# Selection from crystals that contain tungsten by maximum zone-centre phonon frequency without LO shift

Among 16 crystals that contain tungsten, a crystal with a maximum zone-centre phonon frequency without LO shift of 314 cm⁻¹, within 30 cm⁻¹, was sought. The maximum zone-centre phonon frequency without LO shift was calculated for one candidate at a time with PET-OMAD-S+D3(BJ) in UPET. The candidates and their mean nearest-neighbour distances, as obtained in earlier calculations, are as follows.

| candidate | mean nearest-neighbour distance (Å) |
|---|---|
| W2Mo2TeSe7 (Pm) | 2.52 |
| W4TeS7 (P3m1) | 2.42 |
| WS2 (R3m) | 2.39 |
| WMoSe2S2 (Pm) | 2.42 |
| W2Te3Se (P3m1) | 2.64 |
| W3MoSe2S6 (Cm) | 2.41 |
| W2SeS3 (Pmm2) | 2.41 |
| InCuW2O8 (P2) | 1.89 |
| NaInW2O8 (P2) | 1.90 |
| WSnO5 (Pm) | 1.90 |
| KLaMgWO6 (F-43m) | 2.09 |
| W4Te3Se5 (Cm) | 2.56 |
| TiWO5 (I4mm) | 1.84 |
| CrWO6 (Pm) | 1.68 |
| W2Mo2TeS7 (P3m1) | 2.41 |
| W2TeS3 (Pmn2_1) | 2.44 |

Among crystals that contain tungsten, a larger mean nearest-neighbour distance has mostly gone with a lower maximum zone-centre phonon frequency without LO shift in earlier results, and the selection was made accordingly.

1. The calculation for W3MoSe2S6, taken first, yields 440 cm⁻¹.
2. The value lies above the target. W4Te3Se5, whose mean nearest-neighbour distance is larger at 2.56 Å, was calculated next and gives 300 cm⁻¹.

This crystal meets the criterion, and the search stops here.